**SnO2 (rutile): uniaxial stress against strain along [001] under uniaxial stress**

Which strain along [001] under uniaxial stress brings the uniaxial stress of SnO2 (rutile) to −3.082 GPa? We accept results within 0.300 GPa. Each run is done with Quantum ESPRESSO 7.5 at the PBEsol level. Runs are only possible at -1, -0.5, +0.5 and +1 %.

At +1 %, the first calculation gives 2.882 GPa.

So far the result is too high. From physics, more stretching needs more tensile stress. The next setting is chosen on the side this points to. +0.5 % gives 1.448 GPa.

A linear estimate from the last two points puts the target near −1.08 %. We run −1 %, the closest setting. It gives −3.125 GPa.

That is within the tolerance of the target. The search ends here.